This section determines the strain along [001] under uniaxial stress at which ZrTaCN (P4/mmm) attains a Fermi velocity of 9.15 ×10⁵ m/s, with a tolerance of 0.03 ×10⁵ m/s. All runs use r2SCAN in VASP 6.6.1. The settings open to calculation are -0.8, 0, +0.8 and +1.6 %.

Starting at +0.8 %, we obtain 8.84 ×10⁵ m/s.

This is too low. One run does not show which way to go, so a second run follows at 0 %. It gives 9.01 ×10⁵ m/s.

By a linear estimate, the target lies at about -0.66 %. The closest setting we can use is -0.8 %, which gives 9.15 ×10⁵ m/s.

This meets the target of 9.15 ×10⁵ m/s within the tolerance. The search stops after three runs.